For LuYAl2O6 (P4/mmm), the pressure is changed until the volume per atom comes to 9.7 Å³, within 0.1 Å³. Method: PBE. Program: CP2K 2026.2. Runs are available only at 0, 4, 8 and 16 GPa.

Starting at 0 GPa gives 10.1 Å³. So far the value is too high. The search moves to 8 GPa because pressure lowers the volume per atom. Result: 9.7 Å³. This is within the tolerance. The search ends.